Calculations with PBEsol in SIESTA are used to determine the share of Co replaced by Ni at which the net spin moment per atom of Co5Cu (Cm) comes to 1.180 μB, within a tolerance of 0.040 μB. The structures used here were not relaxed with the same method but had been relaxed beforehand with PBE. For this question we are restricted to runs at 0, 20, 60, 80 and 100 %.

At 80 %, the initial run gives a value of 0.694 μB. This is too low, and a single run does not tell us which way to move, so a second run is made at 60 %. It gives 0.886 μB. The linear estimate based on the two most recent runs is about 29 %. Since 20 % is the nearest setting available, we calculate there and find 1.197 μB. At 20 % we obtain 1.197 μB, close enough to 1.180 μB, so the search is complete after three runs.

To close this part, the table below summarizes every run in the sequence in which it was carried out.

| share replaced (%) | net moment per atom (μB) |
|---|---|
| 80 | 0.694 |
| 60 | 0.886 |
| 20 | 1.197 |